**Target band gap among crystals that contain nitrogen**

The question is which of 14 crystals that contain nitrogen has a band gap of 1.973 eV, within 0.090 eV. The band gap is calculated for one candidate at a time with revTPSS in VASP. All structures had been relaxed beforehand, with PBEsol.

The table below gives the known mean atomic mass of every candidate.

```
candidate    structure  mean atomic mass (u)
YAlN2             C2/m                  36.0
YScInN3           I4mm                  48.5
ZrHfW2N4         P-6m2                  86.7
ScAl3Ga2N6          Cm                  29.1
InN           wurtzite                  64.4
Y2ScAlGa4N8       P3m1                  40.0
AlGa5P3N3           Cm                  42.5
Sc2Al3BN6           Cm                  22.1
HfNb3N4           R-3m                  64.2
TaVN2             Imm2                  65.0
CsReN2F2          C2/c                  64.2
Ge3N4            I-43d                  39.1
ZrTiN2            R-3m                  41.8
SiGe5N8            I-4                  35.9
```

Previous calculations on crystals that contain nitrogen mostly show a smaller band gap for those with a higher mean atomic mass. The search was guided accordingly. The search is started with SiGe5N8. Its band gap is found to be 2.357 eV. Too high a value is found, so the search moves to a higher mean atomic mass. For AlGa5P3N3, with 42.5 u, 0.147 eV is obtained. Following a straight line through the last two results, a mean atomic mass of about 37.0 u should fit. YAlN2, with 36.0 u, is the nearest remaining and gives 1.899 eV. This crystal is therefore the one that was sought, and the search ends after three runs.